Given 12 crystals that contain indium, we look for one whose minimum direct gap equals 1.480 eV within 0.100 eV, calculating candidates one by one with HSE06@PBE in GPAW 26.7.0. All structures had been relaxed with r2SCAN before these calculations were made. Known values of the mean atomic mass for the candidates are as follows.

```
candidate         mean atomic mass (u)
AlIn2P3 (Imm2)                    58.3
CaZrIn2O6 (R32)                   45.7
GaInCdSe4 (I-4)                   87.5
In2TeO (Ima2)                     93.3
Al2In3As3P2 (Cm)                  68.5
Sr2TaInO6 (C2/m)                  56.7
Al2Ga3InN6 (Pm)                   38.5
In2BN3 (P6_3mc)                   47.1
InAgS2 (I4/mcm)                   71.7
Al2InAs3 (Imm2)                   65.6
InP (R-3m)                        72.9
In2CdO4 (spinel)                  58.0
```

For crystals that contain indium, earlier results indicate that the minimum direct gap is mostly smaller where the mean atomic mass is higher. The choice of candidates follows this trend.

The first candidate is In2CdO4. Its minimum direct gap comes out as 2.503 eV. The result exceeds the target. We therefore choose Al2In3As3P2, whose mean atomic mass is higher (68.5 u), and obtain 1.535 eV. The search therefore ends with this crystal.